Among 12 crystals that contain zirconium, a crystal with a band gap of 2.31 eV, within 0.10 eV, is sought. Each band gap comes from a PBEsol calculation in VASP, done one candidate after another. All calculations start from structures relaxed with PBE.

The table lists the mean atomic mass of each candidate, which is already known.

```
candidate    structure  mean atomic mass (u)
BaSr2Zr3O9       P-3m1                 48.68
Zr3HfCN3          Amm2                 63.27
Zr3HfSe8         I-42m                 90.33
ZrHf2TiO8         Pmm2                 52.01
NaZr2HO5            Cm                 31.83
ZrCo6Mo           Pmm2                 67.60
ZrHf2Se6         P-3m1                102.45
BaCaZr2O6       P4/mmm                 45.59
Zr12MnNiTe4      P-62m                 95.48
ZrW2Mo            P2/m                138.71
ZrHfSn2O6       P4/mmm                 60.31
ZrO2          P4_2/nmc                 41.07
```

For crystals that contain zirconium, earlier results indicate that the band gap is mostly smaller where the mean atomic mass is higher, which informs the choice of candidate. Starting with ZrW2Mo, the band gap comes out as 0.00 eV. Zr3HfSe8 follows, as its mean atomic mass of 90.33 u is lower and the last result was too low. The result is 0.51 eV. Since the result is too low, ZrHf2TiO8 is chosen for its lower mean atomic mass (52.01 u). It gives 2.25 eV. With the target of 2.31 eV met within the tolerance, this crystal is the one that was looked for.